Our task concerns Ga2B3N5 (Cm). We look for the biaxial strain in the (010) plane at which its in-plane stress is 10.53 GPa, within 1.00 GPa. The calculations use r2SCAN and run in VASP 6.6.1. Only the following settings can be chosen for a run: -1.5, -0.75, +0.75 and +1.5 %.

We begin at -0.75 %. The first run gives -5.57 GPa. The current value is too low. Here the physics helps, since more stretching needs more tensile stress. The next setting is therefore +1.5 %. It gives 10.22 GPa. That is what we wanted. The target of 10.53 GPa is reached within the tolerance, and the search ends after two runs.